## Target elastic constant C33 in crystals of space group P3m1 that contain phosphorus

Using PET-MAD-S 1.6 in UPET 0.3.1, the elastic constant C33 is calculated for candidates from 15 crystals of space group P3m1 that contain phosphorus in turn until one lies within 10.0 GPa of 86.1 GPa.

The following values of the volume per atom come from earlier calculations on the candidates.

| candidate | volume per atom (Å³) |
|---|---|
| Al8Sb3As2P3 | 24.323 |
| TaNbMoP3 | 15.344 |
| Nb5MoP3C3 | 13.430 |
| Ga8Sb3As2P3 | 24.009 |
| B8Sb3As2P3 | 14.562 |
| In3Sb2P | 31.729 |
| Al2GaP2N | 16.902 |
| Ga4In2Sb4AsP | 28.237 |
| AlGa5P2N4 | 13.833 |
| In8Sb3As2P3 | 29.657 |
| Ga4SbAs2P | 23.605 |
| AlGa2AsP2 | 21.169 |
| AlGa3Sb2P2 | 24.456 |
| GaInP2 | 22.949 |
| GaInB2Sb2P2 | 20.432 |

The candidates are crystals of space group P3m1 that contain phosphorus. For such crystals of space group P3m1 that contain phosphorus, earlier results link a larger volume per atom with a lower elastic constant C33 in most cases. The choice relies on this link.

1. Starting with Al8Sb3As2P3, the result is 141.7 GPa.
2. To bring the value down, Ga4In2Sb4AsP is calculated next, with a larger volume per atom of 28.237 Å³. It yields 106.8 GPa.
3. On a linear estimate, the target corresponds to a volume per atom of about 30.558 Å³. Among the candidates not yet tried, In8Sb3As2P3 is closest with 29.657 Å³. Its result is 106.1 GPa.
4. The result is too high, so the next candidate has a larger volume per atom: In3Sb2P, at 31.729 Å³. It gives 91.2 GPa.

This crystal meets the target, which ends the search.